### Finding the pressure at which ZnAu (CsCl type) reaches a target Drude plasma energy

The goal is a Drude plasma energy of 9.865 eV for ZnAu (CsCl type), within 0.020 eV, by adjusting the pressure. The runs below were done with PBEsol in the unnamed code. The set of settings is fixed at 0, 5, 10 and 20 GPa, and runs outside that set are not possible.

The first run, at 0 GPa, gives 9.466 eV. At an end of the range, the first value was too low. There is nothing further out to try, so the search steps inward to 10 GPa, where the value is 9.697 eV. From a straight line through the two most recent results, the target should be at about 17.3 GPa. The run at 20 GPa, as close as possible to that, gives 9.877 eV. This result is close enough to 9.865 eV, and the search ends after three runs.

For reference, the table below lists every run from above in the order they were run.

```
pressure (GPa)	Drude plasma energy (eV)
0	9.466
10	9.697
20	9.877
```